Search over 9 films with (110) faces that contain bismuth for an ionisation energy of 4.435 eV, within 0.020 eV. One PBEsol calculation per candidate, run in VASP. The candidates and their band gaps, as found in earlier calculations, are as follows.

| candidate | crystal structure | film | band gap (eV) |
|---|---|---|---|
| Ga2BiSb(110) | – | 9 Å, Bi at the surface | 0.27 |
| GaBi(110) | zinc blende | 4.5 Å | 0.60 |
| Cd2Ge2BiAs3(110) | – | 8 Å, Bi at the surface | 0.33 |
| In5Bi2Sb3(110) | – | 12 Å, Bi at the surface | 0.46 |
| BiVO4(110) | I4_1/amd | 7.7 Å | 2.20 |
| LaNiBi(110) | half-Heusler | 4.7 Å | 0.59 |
| InBi(110) | zinc blende | 4.8 Å | 0.73 |
| ZrCoBi(110) | half-Heusler | 4.3 Å | 0.16 |
| TiCoBi(110) | half-Heusler | 10.5 Å | 0.21 |

The choice of candidates follows a trend seen earlier for films with (110) faces that contain bismuth. Those with a larger band gap mostly have a higher ionisation energy.

The first candidate is ZrCoBi(110). Its ionisation energy comes out as 3.963 eV.

To bring the value up, In5Bi2Sb3(110) is chosen for its larger band gap (0.46 eV). Result: 4.174 eV.

Drawing a straight line through the last two results gives about 0.83 eV for the band gap. Of those left, InBi(110) (0.73 eV) is nearest: 4.423 eV.

The result is close enough to 4.435 eV, and the search ends with this crystal.